**Selection by surface energy within a set of films with (0001) faces**

Among 12 films with (0001) faces, the crystal with a surface energy of 0.6 J/m², within 0.1 J/m², was searched for by calculating candidates individually with CHGNet 0.3.0 in the chgnet package.

For reference, the previously calculated mean nearest-neighbour distance of each candidate is given in the table.

| candidate | crystal structure | film | mean nearest-neighbour distance (Å) |
|---|---|---|---|
| Mn3Sn(0001) | P6_3/mmc | 8.6 Å | 2.6755 |
| Sb(0001) | R-3m | 7.4 Å | 2.8728 |
| Tl(0001) | hcp | 13.9 Å | 3.4687 |
| SiO2(0001) | P3_221 | 7.4 Å | 1.5894 |
| Mg2Au3(0001) | P-3m1 | 16.8 Å | 2.7467 |
| Co3Ir(0001) | P6_3/mmc | 6.2 Å | 2.4928 |
| Ti2O3(0001) | R-3c | 4.7 Å | 1.8779 |
| Fe3Co2(0001) | R-3m | 4.1 Å | 2.3580 |
| Cs(0001) | hcp | 4.4 Å | 5.5217 |
| Y2O3(0001) | P-3m1 | 11.6 Å | 2.2926 |
| La(0001) | P6_3/mmc | 6.1 Å | 3.5743 |
| Mn3Ir(0001) | P6_3/mmc | 8.0 Å | 2.4713 |

In previous work on films with (0001) faces, crystals with a larger mean nearest-neighbour distance were found for the most part to have a lower surface energy. This observation informed the order in which candidates were examined.

The search started with Sb(0001), yielding 0.2 J/m².

To raise the value, a candidate with a smaller mean nearest-neighbour distance was selected. Y2O3(0001), with 2.2926 Å, gave 0.6 J/m².

As the value lies within the tolerance, this is the crystal sought, found after two runs.